This section determines the strain along [1-100] under uniaxial stress required for Li5NCl2 (R-3m) to reach a uniaxial stress of 0.5 GPa within 0.1 GPa. All runs were performed in the unnamed code at the r2SCAN level. Runs can be carried out at -1.5, -0.75, +0.75 and +1.5 % and at no other settings.

The search was started at −0.75 %, where a value of −0.6 GPa was obtained.

Because more stretching needs more tensile stress, a result that is too low indicates on which side the next setting lies. +0.75 % was therefore run, giving 0.6 GPa.

This is within the tolerance of the target, and the search was ended after two runs.

If exactly 0.5 GPa is required, interpolation between the runs gives a setting of about +0.625 %.